Search for a target density among crystals of space group R3m that contain nitrogen

Among 13 crystals of space group R3m that contain nitrogen, we searched for one with a density of 3.53 g/cm³ to within 0.30 g/cm³. Each candidate was calculated in turn with LDA as implemented in SIESTA 5.4.2. The following table lists the mean atomic mass, which is known for every candidate.

| candidate | mean atomic mass (u) |
|---|---|
| Ga3In2N5 | 51 |
| HfVCN | 64 |
| InBN2 | 38 |
| Hf2Ti2NbN5 | 62 |
| MgSiN2 | 20 |
| GaB4PN4 | 20 |
| ZrMoCN | 53 |
| TiMoCN | 42 |
| AlGa4Sb3N2 | 70 |
| ScBN2 | 21 |
| Ti4WC2N3 | 44 |
| LiYNCl | 36 |
| TiMoN | 53 |

In earlier results for crystals of space group R3m that contain nitrogen, crystals whose mean atomic mass is higher mostly have a higher density. We rely on this trend when selecting candidates.

1. For the first candidate, Ga3In2N5, the density came out as 6.61 g/cm³.
2. To lower the result, the next candidate needed a lower mean atomic mass. LiYNCl, with 36 u, gave 3.91 g/cm³.
3. Since the value was above the target, we chose a crystal with a lower mean atomic mass. The choice was ScBN2, at 21 u, which gave 3.63 g/cm³.

It is therefore the crystal that was looked for. The search required three runs.